Target formation energy in crystals of space group Pnnm: a candidate search

Which of 11 crystals of space group Pnnm has a formation energy of -2.136 eV/atom, within 0.050 eV/atom? This was determined by calculating the formation energy of one candidate at a time in VASP 6.6.1 with PBE+U.

Values of volume per atom known from earlier calculations are listed below for each candidate:

```
candidate   volume per atom (Å³)
K3YMn2O6                    19.5
Cs3TmFe2O6                  21.3
MnCo2B2O6                   10.0
V3InO8                      13.5
Rb2Ni6O7                    13.0
Gd3In2As4                   27.2
Mn3B2O6                     10.8
MgNi2B2O6                    9.4
Na4FeB2O6                   12.6
Li4MnB2O6                    9.6
LiVCu2O3                    12.0
```

Since earlier results for crystals of space group Pnnm show that a higher formation energy is mostly found together with a larger volume per atom, the candidates were chosen accordingly.

The first candidate is Li4MnB2O6, for which a formation energy of -2.543 eV/atom is obtained. The value is too low. A candidate with a larger volume per atom, V3InO8 at 13.5 Å³, was calculated next and yields -2.326 eV/atom. This is too low, so a crystal with a larger volume per atom is taken next: K3YMn2O6, with a volume per atom of 19.5 Å³. It gives -2.154 eV/atom. This crystal is thus the one that was sought, found after three runs.